## Finding the pressure at which MgSnO2 (P4mm) reaches a target band gap

At what pressure is the band gap of MgSnO2 (P4mm) 2.539 eV, to within 0.050 eV? We find out with PBE0@PBE calculations in GPAW 26.7.0. These calculations use structures relaxed earlier with PBE+D3(BJ). Runs are possible only at 0, 2, 4 and 6 GPa.

At 0 GPa, the first result is 2.932 eV.

The first run sits at an end of the available range, and its value is too high. This leaves settings on one side only. The next run uses 2 GPa and gives 2.550 eV.

With this result inside the tolerance, the search ends. It takes two runs in all.